The aim is to find, among 10 crystals of three elements, one whose minimum direct gap equals 0.5 eV within 0.1 eV. Candidates are calculated one at a time with PBEsol, using the unnamed code.

For each candidate, the formation energy from earlier calculations is given below.

| candidate | formation energy (eV/atom) |
|---|---|
| CaSnO3 (R-3) | -2.345 |
| ZrSi3C4 (P3m1) | -0.079 |
| Ba3MoO6 (C2/m) | -2.638 |
| ZrTiO4 (P-4m2) | -3.203 |
| Sc4AlN5 (I4/m) | -1.850 |
| ScAgSe2 (I-42d) | -0.925 |
| WMoO6 (P2_1) | -2.090 |
| Rb3NbO8 (I-42m) | -1.458 |
| HfSiO4 (Cmc2_1) | -3.048 |
| Mg5Zn3Se8 (R3m) | -0.928 |

Earlier results for crystals of three elements show that those with a higher formation energy mostly have a smaller minimum direct gap. This guides the choice of candidates.

As the first candidate, ZrTiO4 has a minimum direct gap of 2.5 eV.

Since the result exceeds the target, the next candidate has a higher formation energy. This is Sc4AlN5 (-1.850 eV/atom), which gives 1.1 eV.

From the last two results, a linear estimate suggests a formation energy of about -1.270 eV/atom. Among the remaining crystals, Rb3NbO8 (-1.458 eV/atom) is closest, and its value is 3.0 eV.

With Rb3NbO8, the result departs further from the target, contrary to expectation. Factors other than the formation energy therefore matter, and we continue. To lower the result, we select ZrSi3C4, with a higher formation energy of -0.079 eV/atom. Its value is 0.5 eV.

The search is thus complete after four runs, with this crystal as the result.